The task is to find the share of Au replaced by Ag at which InAu3O2 (Pmma) has a density of 10.1 g/cm³. A deviation of 0.2 g/cm³ is allowed. Each run uses PBE in the unnamed code. Settings in between cannot be run. The allowed settings are 0, 16.7, 66.7, 83.3 and 100 %.

The first run is at 83.3 %. It gives 7.1 g/cm³. The result is below the target. We do not yet know the direction. A second run at 66.7 % gives 7.7 g/cm³. A straight line through the last two runs reaches the target at about 0 %. The nearest available setting is 0 %. It gives 10.1 g/cm³. The value lies within the tolerance. We stop after three runs.